Adjusting biaxial strain in the (001) plane to reach a target density in ZrHf3C2N2 (I4/mmm)

We want the biaxial strain in the (001) plane at which ZrHf3C2N2 (I4/mmm) has a density of 11.56 g/cm³, with a tolerance of 0.02 g/cm³. Each run is a SevenNet-0 calculation in SevenNet 0.13.0. Only the following settings can be used in a run: -2.25, -1.5, -0.75 and 0 %.

The first run, at 0 %, gives 11.49 g/cm³. At this point the result is too low. It is known that stretching a crystal usually lowers its density. Applying this, the next setting is -1.5 %, and the run gives 11.74 g/cm³. The linear estimate from the last two runs is about -0.42 %. At -0.75 %, the nearest available setting, the result is 11.61 g/cm³. The target of 11.56 g/cm³ lies between the results of -0.75 % and 0 %. These two settings are neighbours, so there is nothing left to try between them, and neither result is within the tolerance. The closer result belongs to -0.75 %, at 11.61 g/cm³. By linear interpolation, the target would be reached at about -0.44 %.

The following table summarizes every run above, listed in the sequence in which it was done.

| strain (%) | density (g/cm³) |
|---|---|
| 0 | 11.49 |
| -1.5 | 11.74 |
| -0.75 | 11.61 |